The goal is a minimum direct gap of 1.87 eV for Mg2GaAgSe4 (Pmn2_1), within 0.02 eV. We look for the biaxial strain in the (010) plane that gives it. The runs use r2SCAN in VASP 6.6.1. There are runs at 0, +1.2, +2.4 and +3.6 %. Those are the only settings we can use.

The first run is at 0 %. It gives 2.06 eV.

With the extreme setting yielding an excessive value in the first run, the remaining candidates all lie on a single side. The subsequent calculation at +2.4 % returns 1.86 eV.

This meets the target 1.87 eV within the tolerance. No more runs are needed.

Interpolating between the runs, exactly 1.87 eV would come at about +2.28 %.